Calculations with PBEsol in VASP 6.6.1 serve to determine the biaxial strain in the (001) plane at which LiSiBO4 (I-4) reaches a lattice thermal conductivity at 300 K of 22 W/(m K), within 1 W/(m K). Calculations can be carried out only at the following settings: -0.8, 0, +0.8 and +1.6 %.

The search starts at 0 %, which gives 25 W/(m K). To find the direction, a second run is made at −0.8 %, because the first value is too high. The result is 28 W/(m K). Drawing a straight line through the last two results points to about +0.80 %. At +0.8 %, the nearest setting available, the result is 22 W/(m K). This meets the target of 22 W/(m K) within the tolerance, and no further runs are needed after three runs.